Films that contain chromium: selection by maximum atomic spin moment

Which of 15 films that contain chromium has a maximum atomic spin moment of 2.803 μB, within 0.070 μB? To answer this, the maximum atomic spin moment is computed with PBEsol, using the unnamed code, for one candidate at a time. The table below lists the mean nearest-neighbour distance of each candidate, taken from earlier calculations.

| candidate | crystal structure | film | mean nearest-neighbour distance (Å) |
|---|---|---|---|
| Sr2CrO4(001) | I4/mmm | 18.8 Å | 2.0814 |
| CrCo2Pd3O6(010) | C2/m | 8.5 Å | 1.8967 |
| CsCrCl3(010) | C2/m | 10.7 Å | 2.5783 |
| NaCr2Ag3O4(10-10) | – | 10 Å, Na at the surface | 2.0326 |
| Ti3Cr2N5(100) | C2/m | 12.6 Å | 1.9821 |
| TiCrCN(11-20) | R3m | 7.4 Å | 1.8951 |
| Ti2Cr2Sb3As(10-10) | – | 14 Å, As at the surface | 2.6436 |
| Cr2GaC(10-10) | P6_3/mmc | 7.4 Å | 2.0850 |
| Cr2Te3(11-20) | R-3 | 6.8 Å | 2.6236 |
| CrIn2TeO8(010) | Cmmm | 10.3 Å | 1.9480 |
| ZrTi3CrN5(110) | I4mm | 4.3 Å | 2.0347 |
| NaCrSe2(11-20) | R-3m | 5.6 Å | 2.5571 |
| CrAg2O2(10-10) | – | 10 Å, Ag at the surface | 2.0360 |
| TaCrN2(010) | Cm | 6.2 Å | 1.9323 |
| CsCrS2(11-20) | R-3m | 5.5 Å | 2.5454 |

Among films that contain chromium, a larger mean nearest-neighbour distance has mostly gone with a larger maximum atomic spin moment in earlier results, and the search makes use of this.

1. For the first candidate, Cr2GaC(10-10), the calculated maximum atomic spin moment is 1.858 μB.
2. The result lies below the target, so the search turns to CsCrS2(11-20), whose mean nearest-neighbour distance of 2.5454 Å is larger. Its calculated value is 2.771 μB.

That result is within the tolerance, so this is the crystal that was sought.